Among 14 crystals of two elements, the aim was to find one whose density of states near the Fermi level is 1.33 states/eV per atom, give or take 0.05 states/eV per atom. Each candidate was calculated in turn with vdW-DF-C09, using SIESTA. These calculations start from structures relaxed earlier with r2SCAN.

Here are the candidates with their mean atomic mass, which we already know:

```
candidate           mean atomic mass (u)
TiSi (Pnma)                         38.0
NbSi2 (P6_422)                      49.7
V8Au (I4/mmm)                       67.2
NiIr2 (CdI2 type)                  147.7
AuSn4 (Ccce)                       134.4
Nb3Au (Pm-3n)                      118.9
Rh3Mo2 (P-3m1)                     100.1
Ta3Au (Pm-3n)                      185.0
Fe2Ni (CdI2 type)                   56.8
CdPt3 (Cu3Au type)                 174.4
Si7C (Amm2)                         26.1
AlNi (C2/m)                         42.8
Cr3Pt (Pm-3n)                       87.8
Cr3Pt (P6_3/mmc)                    87.8
```

I chose candidates with one trend in mind: in earlier results for crystals of two elements, those with a higher mean atomic mass tend to have a higher density of states near the Fermi level. The first candidate was NbSi2, with a density of states near the Fermi level of 0.38 states/eV per atom. Since the result is below the target, I picked NiIr2, whose mean atomic mass is higher, at 147.7 u. It came out at 1.35 states/eV per atom. This crystal fits the target, so no further candidates needed checking.